At which pressure does the Fermi velocity of CaS3 (Pmm2) come to 13.585 ×10⁵ m/s, within 0.007 ×10⁵ m/s? Calculations with PBEsol in VASP 6.6.1 answer this. The set of permitted settings is 0, 0.5, 1 and 2 GPa. Runs outside this set are not possible.

A first calculation at 0 GPa returns 13.481 ×10⁵ m/s. The first run used an end setting of the range and the result was too low. Only settings on one side remain. The next run uses 0.5 GPa, which gives 13.531 ×10⁵ m/s. The last two runs, joined by a straight line, give an estimate of about 1.04 GPa. The next run is at 1 GPa, the nearest setting available, and gives 13.569 ×10⁵ m/s. Correct direction, insufficient step. Next: 2 GPa. Result: 13.603 ×10⁵ m/s. The results for the adjacent settings 1 GPa and 2 GPa enclose 13.585 ×10⁵ m/s, yet each lies outside the tolerance. The closest result belongs to 1 GPa and amounts to 13.569 ×10⁵ m/s. Joining the two results by a straight line gives an estimate of about 1.47 GPa for the target.